We want a volume per atom of 10.095 Å³ for NbVC2 (P-6m2), within 0.020 Å³. The setting to change is the biaxial strain in the (0001) plane. All runs are PBE calculations in SIESTA 5.4.2. We can only run the calculation at -3, -2, -1 and 0 %. No other settings are available.

At 0 %, the first run gives 10.188 Å³.

The last run gives a value that is too high. The next setting follows from the fact that stretching a crystal usually gives it more volume. It is -2 %, and it gives 9.976 Å³.

A linear estimate puts the target at about -0.9 %. We choose the nearest setting, -1 %. The run gives 10.082 Å³.

It is within the tolerance. So three runs were enough to reach the target.